### Determination of the pressure yielding a specified volume per atom for Li2ScRhO4 (P-3m1)

The question is at which pressure the volume per atom of Li2ScRhO4 (P-3m1) comes to 11.601 Å³, within 0.030 Å³. It was answered by calculations with SevenNet-0+D3(BJ) using SevenNet 0.13.0. The settings available for the runs are limited to 0, 2.5, 5 and 7.5 GPa.

The first run, at 0 GPa, gave 12.304 Å³.

Because pressure lowers the volume per atom, a value that is too high indicates on which side the next setting should lie. Accordingly, 2.5 GPa was tried, with a result of 12.055 Å³.

By a linear estimate, the target is reached at about 7.1 GPa. The run at the nearest setting, 7.5 GPa, yielded 11.621 Å³.

As this falls within the tolerance, no further settings were examined.

The runs described above are listed in the following table in the order in which they were performed.

| pressure (GPa) | volume per atom (Å³) |
|---|---|
| 0 | 12.304 |
| 2.5 | 12.055 |
| 7.5 | 11.621 |